Searching crystals of space group I4mm for a given formation energy

Out of 13 crystals of space group I4mm, we want the one with a formation energy of -1.885 eV/atom, give or take 0.100 eV/atom. Each candidate gets its own PBEsol run in Quantum ESPRESSO. First, the mean nearest-neighbour distance of each candidate. These come from earlier calculations.

```
candidate       mean nearest-neighbour distance (Å)
NiCu4Ag2                                      2.504
Ru8Ge2BP                                      2.279
YSc2In2N5                                     2.255
CoNi2Mo2                                      2.497
BaLaScO4                                      2.179
HfTiCu2Ge2                                    2.551
Ba2ZrNb3Pb2O12                                2.194
TaNbS5                                        2.310
ZrHfTiN3                                      2.169
Sr3NbGaO7                                     2.083
Ba3NbRhO7                                     2.161
In2Ni3Au                                      2.519
HfTiNbC3                                      2.173
```

Earlier results for crystals of space group I4mm show a pattern. Those with a larger mean nearest-neighbour distance mostly have a higher formation energy. We use that to pick the next candidate.

We start with CoNi2Mo2. Its formation energy comes out at 0.074 eV/atom.

The value is too high, so we move to a smaller mean nearest-neighbour distance. We take YSc2In2N5 (2.255 Å) and get -1.096 eV/atom.

The straight line through the last two results hits the target near 2.092 Å in mean nearest-neighbour distance. Of the crystals left, Sr3NbGaO7 is nearest, with 2.083 Å. It comes out at -2.782 eV/atom.

Put a straight line through the last two results. It puts the target at a mean nearest-neighbour distance of about 2.175 Å. Of those left, HfTiNbC3 comes closest, at 2.173 Å. It gives -0.850 eV/atom.

From the last two points, a straight line gives a mean nearest-neighbour distance of roughly 2.125 Å. Ba3NbRhO7 is closest among the rest, at 2.161 Å. We get -2.487 eV/atom.

Below target. Next is ZrHfTiN3, whose mean nearest-neighbour distance is larger, at 2.169 Å. We get -1.930 eV/atom.

That is within the tolerance of the target. So we have found it, after six runs.